The question for this entry: at which biaxial strain in the (0001) plane does the volume per atom of Sc3GaIn3N7 (R3m) reach 11.78 Å³, within 0.02 Å³? We answer it with PET-OMAD-S calculations in UPET. Only 0, +0.75, +1.5 and +2.25 % are available as settings for a run.

The first run, at 0 %, gives 11.51 Å³. The value so far is too low. Since stretching a crystal usually gives it more volume, the next setting to try is +1.5 %, which gives 11.77 Å³. This is close enough to the target of 11.78 Å³, and the search stops after two runs.